At what thickness of a film with (11-20) faces does the density of states near the Fermi level of TaWMo (P3m1) come to 1.217 states/eV per atom, within 0.030 states/eV per atom? Calculations with PBE in GPAW 26.7.0 provide the answer. I could run the calculations only at the following settings: 4.5, 6.8, 9.1 and 11.3 Å.

The first run, at 11.3 Å, gave 0.668 states/eV per atom.

Since the first result, taken at the outermost setting, was too low, only one direction was left to explore. The next run used 9.1 Å and returned 0.735 states/eV per atom.

Since the value moved toward the target but fell short, I went further, to 4.5 Å, and obtained 1.222 states/eV per atom.

This falls within the tolerance, and the search was complete.